Progress report: biaxial strain in the (0001) plane and the minimum direct gap of AlBiO3 (R3c)

I am looking for the biaxial strain in the (0001) plane at which the minimum direct gap of AlBiO3 (R3c) comes to 4.36 eV (within 0.02 eV), using HSE06@PBE in GPAW. All structures were relaxed beforehand with PBEsol, and I kept them fixed for the calculations reported here. For this question I am limited to the settings -3, -2, -1 and 0 %, and I cannot place runs between them.

My first calculation was at -3 %. The result is 3.98 eV. First run: extreme setting, value too low. Remaining settings lie on one side. Run at -1 % gives 4.06 eV. The direction was right, but the step was too short. The next run, further on at 0 %, gives 4.35 eV. Since this is within the tolerance, no further runs were needed.